Which of the selenium-doped crystals has the change in volume per atom we want

Here there are 15 selenium-doped crystals, and the goal is the one whose change in volume per atom comes to 4.95 %, within 0.20 %. Each candidate is calculated separately with r2SCAN, using VASP.

Here is the distance to the site's neighbours for each candidate, taken from earlier calculations:

| candidate | crystal structure | defect | mean distance to neighbours (Å) |
|---|---|---|---|
| K2OsBr6 | Fm-3m | Se-doped, cell of 36 atoms | 2.2448 |
| InCuO2 | R-3m | Se-doped, cell of 28 atoms | 2.1076 |
| Al2Ga4As3P3 | Pm | Se-doped, cell of 24 atoms | 2.5482 |
| Si5SnN8 | Pm | Se-doped, cell of 28 atoms | 2.2968 |
| Ga5InSb4As2 | P3m1 | Se-doped, cell of 36 atoms | 2.6673 |
| AlAgAs2P2 | C2 | Se-doped, cell of 24 atoms | 2.6856 |
| Cd5Te4S | R3m | Se-doped, cell of 30 atoms | 2.6713 |
| AlGa3In2Sb6 | Cm | Se-doped, cell of 24 atoms | 2.6963 |
| In4As3P | R3m | Se-doped, cell of 32 atoms | 2.7503 |
| Hf2TiNb3N6 | P3m1 | Se-doped, cell of 48 atoms | 2.4316 |
| KBr | CsCl type | Se-doped, cell of 32 atoms | 3.4549 |
| ReB2 | P6_3/mmc | Se-doped, cell of 24 atoms | 2.0945 |
| Nb2CS | P6_3/mmc | Se-doped, cell of 32 atoms | 2.6916 |
| Bi2TeO2 | I4/mmm | Se-doped, cell of 25 atoms | 3.7144 |
| Na4AgCl5 | Immm | Se-doped, cell of 30 atoms | 2.7825 |

Among earlier results for selenium-doped crystals, those with a larger distance to the site's neighbours mostly have a smaller change in volume per atom, so that is what guides the choice here.

Beginning with Se-doped Hf2TiNb3N6, we get a change in volume per atom of 3.00 %. Since that is too low, Se-doped ReB2, with a smaller distance to the site's neighbours of 2.0945 Å, is next. Result: 5.07 %. With that result, close to 4.95 %, this crystal is the one the search was looking for.